# Matching a required volume per atom across crystals that contain lanthanum

To determine which of 10 crystals that contain lanthanum has a volume per atom of 16.8 Å³ (tolerance 0.5 Å³), successive PBE calculations were performed in VASP 6.6.1, one candidate at a time. Below, the candidates are listed together with their previously known mean atomic mass.

```
candidate            mean atomic mass (u)
La3Co4Pt2Ge6 (P4mm)                    99
LaYAl2O6 (Imm2)                        38
LaGaIn2O6 (R3)                         53
LaTaSe4 (Cmc2_1)                      106
LaIr3Si2 (P6/mmm)                     129
LaTmMn2Ag4 (Cmcm)                     106
La4Mn3Sb8 (P-4m2)                     113
LaPt2SiGe (P4/nmm)                    126
LaYNb2O8 (P2)                          45
Ba2LaNbO6 (P4/mmm)                     60
```

Earlier data for crystals that contain lanthanum suggest that the mean atomic mass and the volume per atom vary together: where the mean atomic mass is higher, the volume per atom is mostly larger as well. The choice of candidates followed this pattern. The first candidate, La3Co4Pt2Ge6, gave a volume per atom of 18.1 Å³. The result lies above the target. The next candidate, Ba2LaNbO6, has a lower mean atomic mass (60 u) and gave 17.0 Å³. This crystal thus satisfies the target of 16.8 Å³ and concludes the search.